Which crystal should we pick? The candidates are 12 crystals that contain silver. The goal is a formation energy of -0.6243 eV/atom, within 0.0400 eV/atom. We compute the formation energy of each candidate separately, with r2SCAN in GPAW. Below is the known mean atomic mass of each candidate.

| candidate | structure | mean atomic mass (u) |
|---|---|---|
| In3Ni2Ag | Cmmm | 95.0 |
| LiAg3 | I4/mmm | 82.6 |
| TaAgN2 | R-3m | 79.2 |
| ScAlAg2 | Heusler | 71.9 |
| CoCuAgIr | P3m1 | 105.6 |
| Tl2AgBiCl6 | Fm-3m | 93.8 |
| In3AgAs2Se2 | P-4m2 | 95.0 |
| Mn2GaAgSe4 | I-42m | 75.4 |
| AlAgSe2 | Pmn2_1 | 73.2 |
| Cu2AgAuSn2 | P4/mmm | 111.6 |
| Ag6AsPO6 | R3 | 60.7 |
| CaAgP | P-62m | 59.6 |

Among crystals that contain silver, a higher mean atomic mass mostly goes with a higher formation energy. This guides our choice. First up: Mn2GaAgSe4. We get a formation energy of -0.7139 eV/atom. With the result below the target, the search moved to TaAgN2, whose mean atomic mass is higher at 79.2 u, and obtained -0.6119 eV/atom. This crystal is the one we were looking for.